# Screening crystals of space group I222 by effective hole mass

The search is for a crystal among 9 crystals of space group I222 whose effective hole mass is 0.60 mₑ, within 0.01 mₑ. Candidates are calculated one at a time with r2SCAN in VASP 6.6.1.

The table below lists the band gap of each candidate, taken from calculations made earlier.

| candidate | band gap (eV) |
|---|---|
| BaAg2SnS4 | 0.83 |
| KNaAlGaTe4 | 1.27 |
| SrAu2SiS4 | 1.35 |
| GaInS2 | 0.35 |
| CaAu2SiS4 | 1.53 |
| BaTiAg2S4 | 0.59 |
| GaTlS2 | 0.97 |
| Au2SiPbS4 | 1.58 |
| CaAg2SiS4 | 0.91 |

Since earlier results for crystals of space group I222 mostly pair a larger band gap with a larger effective hole mass, the candidates are chosen accordingly.

1. For BaAg2SnS4, the first candidate, the calculated effective hole mass is 0.46 mₑ.
2. Too low a result calls for a larger band gap. The choice falls on CaAu2SiS4, whose band gap is 1.53 eV, and it gives 0.53 mₑ.
3. To raise the value, a crystal with a larger band gap is needed. Au2SiPbS4, with 1.58 eV, gives 0.60 mₑ.

This crystal is therefore the one sought, and the search ends.